### Matching a prescribed shear modulus within a set of crystals of space group P6/mmm

Which of 11 crystals of space group P6/mmm has a shear modulus of 48.7 GPa, within 3.0 GPa? I calculate the shear modulus candidate by candidate with PET-OMat-S in UPET. The table below lists the formation energy of each candidate, taken from earlier calculations.

| candidate | formation energy (eV/atom) |
|---|---|
| Co6MoSi6 | -0.46 |
| ZnCo | 0.08 |
| TiCo6Si6 | -0.57 |
| ScNi3B2 | -0.50 |
| Sc2Ta2Al3 | -0.32 |
| ZrCr3B2 | -0.29 |
| CaLi9Co2 | 0.22 |
| Ce2Pt3Ru3B4 | -0.52 |
| ThNi5 | -0.41 |
| Hf4Zn3 | -0.17 |
| CeYCo6B4 | -0.49 |

For crystals of space group P6/mmm, earlier results show the formation energy and the shear modulus mostly moving in opposite directions: a higher formation energy, a lower shear modulus. I choose the candidates with this in mind.

The first candidate is ScNi3B2, which gives 108.5 GPa. Too high. The next candidate has a higher formation energy: Hf4Zn3 (-0.17 eV/atom). The result is 46.8 GPa. That matches the target of 48.7 GPa within the tolerance, and I stop after two runs.